Calculations with PBE in VASP are used to search 11 crystals of three elements for a density of 2.3 g/cm³, within 0.3 g/cm³. One candidate is calculated at a time.

The table below lists the known mean atomic mass for each candidate.

```
candidate  structure  mean atomic mass (u)
Zn3CdS4        P-43m                    55
MgGe5N          Amm2                    57
Sc3SiF      P6_3/mmc                    36
Na3LiB5        P-62m                    14
Ti2BiO3        P-3m1                    59
Be2SeO4         Fmmm                    23
AlGa2Sb3      P4/mmm                    89
ScTaN          P-3m1                    80
Y2ZnB4        P4/mmm                    41
LiHf4Br2        Immm                   126
Ca3Zr2N        P-3m1                    53
```

Within crystals of three elements, earlier results show a higher density for most of those with a higher mean atomic mass. This serves as a guide in choosing among the candidates. Starting with Na3LiB5, the calculation yields a density of 1.8 g/cm³. The result lies below the target, so Be2SeO4 is taken next because of its higher mean atomic mass of 23 u. It gives 2.4 g/cm³. This crystal meets the target of 2.3 g/cm³ within the tolerance and is the one sought.